The question here is the share of Bi replaced by P at which Ca4BiSbO (I4mm) attains a density of 4.27 g/cm³, within 0.07 g/cm³, and it is answered by calculations with SevenNet-0+D3(BJ) in SevenNet. Runs could be performed at 0, 33.3, 66.7 and 100 % and at no other settings.

The first run, at 0 %, gives 4.76 g/cm³. With the first run placed at the extreme end of the range and its result too high, the search could only move in one direction. 66.7 % was therefore tried next, giving 3.85 g/cm³.

A straight line through the last two runs reaches the target at about 36 %. The nearest available setting is 33.3 %, which gives 4.32 g/cm³. The result falls within the tolerance, which concluded the search.